Which of the crystals of space group P3m1 that contain phosphorus has the wanted band gap

Among 8 crystals of space group P3m1 that contain phosphorus, we want one with a band gap of 0.219 eV, give or take 0.050 eV. The calculations use vdW-DF3-opt1 in Quantum ESPRESSO and treat one candidate per run.

The following table gives the formation energy for each candidate, as obtained in earlier calculations.

| candidate | formation energy (eV/atom) |
|---|---|
| SrMg2AsP | -1.0321 |
| AlB2SbP2 | -0.0208 |
| Al2PN | -0.8046 |
| GaB2SbP2 | 0.0306 |
| CaMg2AsP | -1.0192 |
| InB2SbP2 | 0.2293 |
| PTeI | -0.1347 |
| BaMg2AsP | -1.0078 |

Earlier results for crystals of space group P3m1 that contain phosphorus show that those with a higher formation energy mostly have a smaller band gap. This guides which candidate to try next.

We start with CaMg2AsP, which gives 1.272 eV. Since the value is too high, we pick GaB2SbP2, whose formation energy is higher at 0.0306 eV/atom. The calculation gives 0.246 eV. That settles it after two runs: this crystal is the one we were looking for.